Adjustment of strain along [0001] under uniaxial stress to set the density of AlBAsN (R3m)

The strain along [0001] under uniaxial stress is sought at which AlBAsN (R3m) has a density of 4.22 g/cm³, with a tolerance of 0.01 g/cm³. Calculations with PBE+rVV10L in VASP 6.6.1 decide the question. The set of permitted settings is restricted to -3, -2, -1 and 0 %.

At 0 % the calculation yields 4.18 g/cm³. The setting -2 % is chosen next, since the value so far is too low and stretching a crystal usually lowers its density. The calculation at -2 % gives 4.25 g/cm³.

From the last two runs a linear estimate gives about -1.1 %, so the next run is at -1 %, the nearest setting to it. It returns 4.22 g/cm³. The tolerance is met, and no further runs are needed. The search took three runs.